At what biaxial strain in the (001) plane does the volume per atom of Li2CuS2 (P-4m2) reach 17.871 Å³, within 0.060 Å³? Calculations with PBE in SIESTA 5.4.2 answer this. We may pick from -3, -1.5, 0, +1.5 and +3 %. No other setting can be run.

We start at 0 %. The result is 17.371 Å³. We know that stretching a crystal usually gives it more volume. The current value is too low. This points to +3 % as the next setting. The result is 17.897 Å³. It meets the tolerance. In total the search took two runs.